Using PBE in GPAW 26.7.0, we calculate the maximum gap near the Fermi level of 12 arsenic-doped crystals, one at a time, until we find one at 0.74 eV within 0.06 eV.

Earlier calculations provide the change in volume per atom of every candidate, as listed here.

\begin{tabular}{lrrr}
\hline
candidate & crystal structure & defect & change in volume (\%) \\
\hline
Si7Ge & Pm & As-doped, cell of 32 atoms & -0.01 \\
Si2N2O & Cmc2\_1 & As-doped, cell of 30 atoms & 2.74 \\
Si4Ge & R-3m & As-doped, cell of 30 atoms & -0.17 \\
Cd2SeS & P-4m2 & As-doped, cell of 32 atoms & -0.12 \\
SiC & wurtzite & As-doped, +1.5\% biaxial strain in the (0001) plane, cell of 36 atoms & 1.69 \\
CsLi3S2 & P-3m1 & As-doped, cell of 36 atoms & 1.49 \\
Sn2SeS3 & Ima2 & As-doped, cell of 24 atoms & -0.53 \\
Li2CdSnS4 & Pmn2\_1 & As-doped, cell of 32 atoms & 1.30 \\
Ge2SnTe2Se & P3m1 & As-doped, cell of 24 atoms & -2.52 \\
K3SbSe4 & R3c & As-doped, cell of 32 atoms & -0.75 \\
Pb2SeS & R-3m & As-doped, cell of 28 atoms & -1.22 \\
Na2Te & Pnma & As-doped, cell of 24 atoms & -1.73 \\
\hline
\end{tabular}

When choosing among arsenic-doped crystals, it helps that a larger change in volume per atom has mostly gone with a larger maximum gap near the Fermi level in earlier results for such crystals. We let this guide the search.

We begin with As-doped Si2N2O, which gives 2.78 eV. The result is above the target. We therefore move to a smaller change in volume per atom and try As-doped Pb2SeS (−1.22 %), which gives 0.31 eV. Drawing a straight line through the last two results, we expect the target near a change in volume per atom of −0.53 %. The closest remaining candidate is As-doped Sn2SeS3, at −0.53 %, which gives 0.29 eV. With As-doped Sn2SeS3 we ended up further from the target, contrary to the rule of thumb. Clearly change in volume per atom does not decide everything, and we continue. We are too low, which points to a crystal with a larger change in volume per atom. With −0.01 %, As-doped Si7Ge fits, and it gives 0.29 eV. Too low. The next candidate should have a larger change in volume per atom, so we pick As-doped Li2CdSnS4, with 1.30 %, and get 0.73 eV. This is the crystal that meets the target, found after five runs.